In this part we want to find which of 10 crystals of four elements has a band gap of 4.19 eV, within 0.10 eV. The band gap is calculated for one candidate at a time with PBEsol in GPAW. We did not relax the structures in this step. They had already been relaxed with PBE. The known mean atomic mass values of the candidates are these:

| candidate | structure | mean atomic mass (u) |
|---|---|---|
| Mn2In8CuAu | P422 | 107.4 |
| MgPb2Te2Se | P-3m1 | 128.8 |
| GaCuPCl | I2_12_12_1 | 49.9 |
| HgSiBiN | P3m1 | 112.9 |
| LaCo2SiGe | I4mm | 71.5 |
| AlGaIn4Sb6 | P3m1 | 107.2 |
| MgZrB2O6 | R-3 | 23.3 |
| Ga7InAs3P5 | Cm | 61.4 |
| YTiAl2O6 | P-3m1 | 28.7 |
| MgSc4ZnO8 | F-43m | 28.4 |

To pick candidates, we used a trend from earlier results for crystals of four elements. There, a higher mean atomic mass mostly comes with a smaller band gap.

First we calculated Mn2In8CuAu: 0.00 eV. The result is too low. MgZrB2O6, with a mean atomic mass of 23.3 u, is a candidate with a lower mean atomic mass, and it gives 4.17 eV. That is close enough, so this is the one.